The aim is to find the biaxial strain in the (10-10) plane at which the volume per atom of MnCO3 (R-3c) equals 9.893 Å³ to within 0.020 Å³. Calculations were performed with PBEsol in VASP. Calculations are available only at -1, 0, +1 and +2 %.

The initial calculation at 0 % yields 10.004 Å³. Because stretching a crystal usually gives it more volume and the present value is too high, setting -1 % was taken next. It gave 9.887 Å³. This is within the tolerance, and the search ends after two runs. Exactly 9.893 Å³ is expected at about -0.95 %, as interpolated between the runs.